**Setting the biaxial strain in the (110) plane so that Ba2NbFeO6 (P4/mmm) has the required maximum atomic spin moment**

Problem: at which biaxial strain in the (110) plane does the maximum atomic spin moment of Ba2NbFeO6 (P4/mmm) reach 3.216 μB, to within 0.010 μB? This is answered by calculations with AM05 in VASP. The geometries used here come from relaxations with PBEsol. The runs are restricted to -1.6, -0.8, 0, +0.8 and +1.6 %, and no other settings are available.

Starting at 0 %, the calculation gives 3.316 μB.

Since the result exceeds the target and one run gives no direction, we next try +0.8 % and obtain 3.371 μB.

A linear estimate from the last two runs puts the target near -1.45 %. We take the closest setting, -1.6 %, and obtain 3.189 μB.

The target lies between the results at -1.6 % and 0 %, so we try -0.8 %, in between. It gives 3.257 μB.

Neither -1.6 % nor -0.8 % gives a result within the tolerance, although the target of 3.216 μB lies between them and no setting exists in between. The closest result is that of -1.6 %, namely 3.189 μB. A straight line through the two results meets the target at about -1.28 %.